Target band gap of HfGe2SnO8 (Cmm2): search over biaxial strain in the (001) plane

The band gap of HfGe2SnO8 (Cmm2) is to reach 1.52 eV, within 0.01 eV, by choice of the biaxial strain in the (001) plane. Runs use PBEsol in GPAW. Runs are possible only at the following settings: 0, +0.75, +1.5 and +2.25 %.

Starting at 0 % gives 1.74 eV. The result of the first run, made at an end of the range, is too high. Only settings on one side are left, and +0.75 % comes next, giving 1.67 eV. A linear estimate through the last two results gives about +2.36 %. Nearest available is +2.25 %: 1.53 eV. The result is within the tolerance, and the search stops.